Finding the biaxial strain in the (010) plane that gives Li2PNO2 (Cmc2_1) a desired density

Calculations with PBEsol in the unnamed plane-wave code are used to determine the biaxial strain in the (010) plane at which Li2PNO2 (Cmc2_1) reaches a density of 2.515 g/cm³, allowing a deviation of 0.006 g/cm³. Calculations are available only at 0, +1, +2 and +3 %, so the answer can be given only in terms of these settings.

A first calculation at 0 % gives a value of 2.632 g/cm³. The value obtained so far is too high, and since stretching a crystal usually lowers its density, the next run was placed at +1 %, which gave 2.594 g/cm³. A linear estimate based on the last two runs puts the target near +3.1 %. Since the closest setting available is +3 %, the run is made there, with a result of 2.519 g/cm³. This lies within the tolerance of the target, and the search therefore ends here.